Searching among crystals that contain hafnium for a prescribed effective hole mass

Among 15 crystals that contain hafnium, a crystal with an effective hole mass of 0.69 mₑ within 0.04 mₑ is sought. The candidates are calculated one after another with rev-vdW-DF2 in VASP. As a starting point, the band gap of each candidate, as determined in earlier calculations, is shown below.

```
candidate     structure  band gap (eV)
Hf2Se3S              Pm          0.375
HfSn2SeS5            Cm          0.438
HfCdCl6            R-3m          3.712
HfPtS4             P3m1          0.682
Hf2Se3S              Cm          0.410
Hf2Se3S            P3m1          0.326
ZrHfPtSe6            R3          0.548
Hf2TiS6            C2/m          0.366
ZrHfSn2Se4S4       P3m1          0.460
HfPt2SnS8          P2/m          0.704
HfPtS4             P2/m          0.665
HfSnSeS3           P3m1          0.432
Hf3Se5S              R3          0.436
HfPtSe4          P2_1/m          0.484
Zr2HfS6           P-31m          0.780
```

Among crystals that contain hafnium, a larger band gap has been found in earlier results to go mostly with a larger effective hole mass, and the selection was guided accordingly. Calculation of ZrHfSn2Se4S4 as the first candidate yields 0.61 mₑ. The result lies below the target. Accordingly, ZrHfPtSe6, whose band gap of 0.548 eV is larger, is calculated next and gives 0.30 mₑ. The value for ZrHfPtSe6 does not follow the rule of thumb and lies further from the target. Other factors besides the band gap must therefore play a role, and the search goes on. To raise the result, a crystal with a larger band gap is selected: HfPt2SnS8 (0.704 eV). Its calculation yields 0.71 mₑ. This crystal meets the target within the tolerance and is thus the one being looked for.